For Mg2ZnCd2HgTe6 (C2), which biaxial strain in the (100) plane gives a strain normal to the plane of -1.4 %? Within 0.2 % is close enough. Calculations with CHGNet 0.3.0 in the chgnet package will tell. Calculations can be run at -1, -0.5, +0.5 and +1 %, and at no other setting.

Run one, at -0.5 %, returns 0.9 %. The result so far is too high. Physics gives a guide here: a crystal that is stretched in a plane usually gets thinner across it. Following it, we choose +0.5 % and obtain -0.9 %. Fit a straight line to the last two points. It meets the target at about +0.78 %. So the next run is at +1 %, the nearest setting, and gives -1.7 %. The search ends without a match. Results for the neighbouring settings +0.5 % and +1 % bracket -1.4 %, but neither is close enough. We keep +1 %, which gives -1.7 %. A straight line between them meets the target near +0.81 %.